# Searching crystals that contain sodium for a target band gap

Search among 11 crystals that contain sodium for one with a band gap of 2.477 eV, with a tolerance of 0.100 eV. The band gap of each candidate is calculated in turn, with PW91 in GPAW 26.7.0. No relaxation was part of these runs. The structures had already been relaxed with PBE.

Already available for every candidate is the mean atomic mass, listed here.

| candidate | mean atomic mass (u) |
|---|---|
| Na2HgO2 (I4/mmm) | 56 |
| NaTi2BiO6 (P4mm) | 42 |
| NaHClF (R3m) | 20 |
| Na3AuBr4 (I4/mmm) | 73 |
| NaTl (Fd-3m) | 114 |
| Na4SeS (Amm2) | 34 |
| NaAgAuAs (Amm2) | 101 |
| Na2ZnO2 (P2_1/c) | 29 |
| Na2PtH4 (I4/mmm) | 35 |
| NaLiTa2O6 (Cmmm) | 49 |
| NaIO4 (I4_1/a) | 36 |

For crystals that contain sodium, past results show a higher mean atomic mass usually together with a smaller band gap. Candidates are picked accordingly.

First candidate: NaHClF, with a band gap of 4.805 eV.

The result lies above the target, so the search moves to a higher mean atomic mass. Na3AuBr4, at 73 u, gives 0.529 eV.

A linear estimate from the last two results places the target near a mean atomic mass of 49 u. The closest remaining candidate is NaLiTa2O6 (49 u), which gives 2.328 eV.

The linear estimate from the last two results is a mean atomic mass of about 47 u. Of the crystals left, NaTi2BiO6, at 42 u, is nearest, and it gives 2.450 eV.

This is the crystal we were looking for, so the search stops here.